Searching crystals that contain titanium for a target density of states near the Fermi level

The search covers 14 crystals that contain titanium. The goal is a density of states near the Fermi level of 0.467 states/eV per atom, within 0.020 states/eV per atom. One by one, candidates get an r2SCAN calculation in VASP.

The volume per atom of every candidate is already known from earlier calculations. Here they are.

```
candidate	volume per atom (Å³)
TiAlMoC (P-3m1)	13.50
SrHfTi2O6 (P4/mmm)	11.52
Hf4TiC2N3 (R3m)	11.52
Na2TiCrO6 (P4/mmm)	10.65
TiMo2S4 (C2/m)	16.53
TiVSi2 (Pmm2)	13.61
TiAl3Co3W (R-3m)	13.45
Ti3Al2Cu2 (I4mm)	14.78
TiAlN2 (P4/mmm)	9.03
TiWSi (P3m1)	16.01
Ti4C3O (R-3m)	10.15
Ti2AlRu3 (P4/mmm)	14.07
ZrTiTa2Si2 (Amm2)	16.91
HfTi3N4 (I4/mmm)	10.11
```

Earlier results for crystals that contain titanium show a pattern. Those with a larger volume per atom mostly have a higher density of states near the Fermi level. This guides the choice of the next candidate.

The first candidate is ZrTiTa2Si2. Its density of states near the Fermi level comes out at 0.761 states/eV per atom. The result is above the target. We turn to a crystal with a smaller volume per atom: TiAl3Co3W, at 13.45 Å³. Its result is 0.658 states/eV per atom. Too high. Na2TiCrO6 has a smaller volume per atom, namely 10.65 Å³, so it comes next. It gives 0.242 states/eV per atom. Too low. SrHfTi2O6 has a larger volume per atom, namely 11.52 Å³, so it comes next. It gives 0.453 states/eV per atom. The result is within the tolerance of the target value. This crystal is the answer.